Aim: find the biaxial strain in the (001) plane at which Si4GeSnN8 (Pm) has an effective electron mass of 0.373 mₑ, within 0.005 mₑ. The runs use PBE in GPAW. Only -1.5, 0, +1.5 and +3 % are on offer as run settings.

Starting at +1.5 %, the result is 0.404 mₑ. Too high so far. A second run at -1.5 % is needed to see which way to move. Result: 0.480 mₑ. On a straight line through the last two results, the target would lie at about +2.7 %. The nearest setting to hand is +3 %. It gives 0.373 mₑ. This meets the target of 0.373 mₑ to within the tolerance, and the search ends.